## Selecting from crystals that contain iridium by density of states near the Fermi level

Calculations with r2SCAN in the unnamed plane-wave code, one candidate at a time, look for a density of states near the Fermi level of 0.53 states/eV per atom within 0.03 states/eV per atom among 15 crystals that contain iridium. The structures used had been relaxed with PBEsol.

Mean atomic mass, already known, for each candidate:

```
candidate	structure	mean atomic mass (u)
TiCoIr2	P4mm	123
NiCu2Ir	Cm	95
CoRhIr2	C2/m	137
Al2CuIr	P4/mmm	77
MnAl2Ir	P4/mmm	75
TaIrO4	Cmmm	73
TiCoIr	Imma	100
IrRu	C2/m	147
CuIr	P-3m1	128
Mn2CoIrGe2	P-6m2	84
AlInIr4B4	C2/m	95
Cu5Ir	C2/m	85
AlCdIr4B4	C2/m	95
ZnAlIr4B4	C2/m	90
RhIr3	C2/m	170
```

Previous results for crystals that contain iridium mostly pair a higher mean atomic mass with a higher density of states near the Fermi level, and candidates are chosen accordingly.

The first candidate, Al2CuIr, gives 0.34 states/eV per atom.

Below the target, so a higher mean atomic mass is tried next. NiCu2Ir, at 95 u, gives 1.01 states/eV per atom.

By a straight line through the last two results, the target lies near a mean atomic mass of 82 u. Mn2CoIrGe2, at 84 u, comes nearest and gives 0.51 states/eV per atom.

Close enough to 0.53 states/eV per atom, so this is the crystal sought.